## The share of Se replaced by S at which Na6ZnSe4 (P6_3mc) reaches a given mean nearest-neighbour distance

To find the share of Se replaced by S at which Na6ZnSe4 (P6_3mc) has a mean nearest-neighbour distance of 2.598 Å (within 0.004 Å), calculations were run with r2SCAN using GPAW. The data set contains runs for 0, 25, 50, 87.5 and 100 %, and for no other settings.

A first run is made at 0 %. It gives 2.704 Å. The search started at one end of the available settings. That first value is too high, so the remaining candidates all lie on one side, and 25 % comes next. Its result is 2.653 Å. A linear estimate from the last two runs gives about 52 %. The next run is therefore at 50 %, the nearest available setting, and the result is 2.632 Å. Following a straight line through the two most recent runs, the target would be met at roughly 90 %. At 87.5 %, the nearest setting, the result is 2.606 Å. From a straight line through the last two points, the target lies at about 99 %. The run at 100 %, which is closest to that, gives 2.585 Å. The search ends without a match. Of the available settings, 87.5 % and 100 % are neighbours, and their results fall on either side of 2.598 Å. Neither lies within the tolerance. The nearer one is 87.5 %, at 2.606 Å. Interpolating linearly between them gives about 92 % for the target.

The following table gives each of these runs in turn, in the same order as they were carried out.

| share replaced (%) | mean nearest-neighbour distance (Å) |
|---|---|
| 0 | 2.704 |
| 25 | 2.653 |
| 50 | 2.632 |
| 87.5 | 2.606 |
| 100 | 2.585 |